Using PBE in Quantum ESPRESSO, we calculate the density of MgZnTe2 (P3m1) at several values of the biaxial strain in the (0001) plane until it reaches 4.36 g/cm³, within 0.01 g/cm³. Here the available settings are -1, 0, +1 and +2 %, and results exist for no others.

At 0 %, the first run gives a value of 4.48 g/cm³. As the value we have is too high, we use the fact that stretching a crystal usually lowers its density to decide where to go next. This points to +1 %, for which the calculation gives 4.42 g/cm³. On a straight line through the last two points, the target lies at about +2.0 %. The closest setting we can use is +2 %, and there the result is 4.36 g/cm³. Since this lies within the tolerance of the target value, we stop here, having made three runs in total.